**Which of the crystals that contain antimony has the wanted longitudinal speed of sound?**

Using PET-OMat-S+D3(BJ) in UPET 0.3.1, I calculate the longitudinal speed of sound of one candidate at a time until one of 12 crystals that contain antimony reaches 2.87 km/s, within 0.10 km/s. The following list shows the mean atomic mass of all candidates, which is available before the search begins.

```
candidate  structure  mean atomic mass (u)
Al5Sb2P3       I-4m2                    47
Ga4Sb2AsP      P-4m2                    79
InAlSb2          R3m                    96
In3SbAs2          Cm                   103
Ga3BSbAs3         Cm                    71
B6SbP5          P31m                    28
Al3SbAsP          Cm                    51
AlGa2SbP2         Cm                    58
In4Sb2AsP      P-42m                   101
Sb2TeSeS        C2/m                    96
Ga5Sb4As         I-4                    91
BaSbBr          Fdd2                   113
```

For crystals that contain antimony, earlier results suggest that the longitudinal speed of sound is mostly lower where the mean atomic mass is higher. I let this guide the search. First I calculate Ga4Sb2AsP, which gives 4.52 km/s. Since the value is too high, I choose a crystal with a higher mean atomic mass, namely In4Sb2AsP at 101 u. Its result is 3.82 km/s. The result lies above the target. Next I take BaSbBr, with a higher mean atomic mass of 113 u, and obtain 2.81 km/s. That matches the target of 2.87 km/s, and I stop after three runs.